In this part we want to find the strain along [0001] under uniaxial stress at which the transverse strain of Ga5Sb3As2 (R3m) reaches 0.329 %, within 0.060 %. To answer this we ran calculations with r2SCAN+D3(BJ) in VASP. Our choice was restricted to the settings we could actually run, which were -3, -1.5, +1.5 and +3 %.

At +3 %, the result is −0.545 %. So far the value is too low. We know that a crystal that is stretched in one direction usually shrinks across it, so the next step was −1.5 %, which gave 0.309 %. This meets the target of 0.329 % within the tolerance, which ends the search.